The density of SiO2 (P3_121) is to be brought to 2.55 g/cm³, within 0.01 g/cm³, by a suitable choice of share of Si replaced by Ti. The calculations use PBEsol in Quantum ESPRESSO 7.5. Runs are possible at 0, 33.3, 66.7 and 100 %, and not at any setting in between.

Starting at 100 %, the calculation gives 2.25 g/cm³.

The first run used a setting at one end of the available range, and its result was too low. Only settings on one side of it remain, so the next run uses 33.3 %, which gives 2.52 g/cm³.

Moving on in the same direction, the next run at 0 % gives 2.59 g/cm³.

No setting reaches the target of 2.55 g/cm³. The neighbouring settings 0 % and 33.3 % give results on either side of it, but neither lies within the tolerance. The closer of the two is 33.3 %, with 2.52 g/cm³. A straight line between the two results crosses the target at about 19 %.